This search looks for the share of Si replaced by Ge at which the mean nearest-neighbour distance of Si3SnO8 (C2) equals 1.647 Å within 0.006 Å. Each run is an r2SCAN calculation in the unnamed plane-wave code. The workflow only runs at a fixed set of settings, so I can choose among 0, 33.3, 66.7 and 100 % and no other values.

I start at 66.7 %, which gives 1.710 Å. This is too high. To learn which way to move, I run a second point at 0 %, which gives 1.643 Å. That is within the tolerance, so the search stops here. Exactly 1.647 Å would lie at about 4.0 %, interpolated between the runs.